I looked for the biaxial strain in the (100) plane at which the volume per atom of Ti2N (I4_1/amd) reaches 12.925 Å³, within 0.040 Å³, by calculating it with PET-MAD-S 1.6 in UPET 0.3.1. Only -2, -1, 0, +1 and +2 % can be used as settings.

I started at 0 %, which gives 12.565 Å³.

At this point the result was too low. It is known that stretching a crystal usually gives it more volume, so the next run used +2 % and gave 12.919 Å³.

The value is within the tolerance, so the search was complete after two runs.